Which of 8 crystals that contain arsenic has an effective hole mass of 0.27 mₑ, within 0.03 mₑ? The effective hole mass is calculated with LDA in SIESTA, one candidate at a time. For each candidate, the band gap from earlier calculations is:

```json
[
  {"candidate": "SrCaAsI (Pmm2)", "band gap (eV)": 0.7},
  {"candidate": "AlGaInAs3 (P3m1)", "band gap (eV)": 0.3},
  {"candidate": "Al5As3P2 (Cm)", "band gap (eV)": 1.3},
  {"candidate": "Mg4AsBr4Cl (P-6)", "band gap (eV)": 2.0},
  {"candidate": "Al5Sb2As2P (R3m)", "band gap (eV)": 0.4},
  {"candidate": "AlInAsP (Pm)", "band gap (eV)": 1.0},
  {"candidate": "Al2GaSb2As (P3m1)", "band gap (eV)": 0.5},
  {"candidate": "Al4AsP3 (P3m1)", "band gap (eV)": 1.6}
]
```

The choice is guided by earlier results for crystals that contain arsenic: a larger band gap usually comes with a larger effective hole mass.

For AlGaInAs3, the first candidate, the effective hole mass is 0.08 mₑ. The value lies below the target, so Al2GaSb2As is chosen for its larger band gap, 0.5 eV. It yields 0.13 mₑ. The last two results, joined by a straight line, suggest a band gap of about 1.1 eV. The nearest candidate still available is AlInAsP at 1.0 eV. It gives 0.17 mₑ. The value falls short of the target, so the next candidate has a larger band gap. Al5As3P2, at 1.3 eV, gives 0.28 mₑ. This is within the tolerance, and the search stops at this crystal after four runs.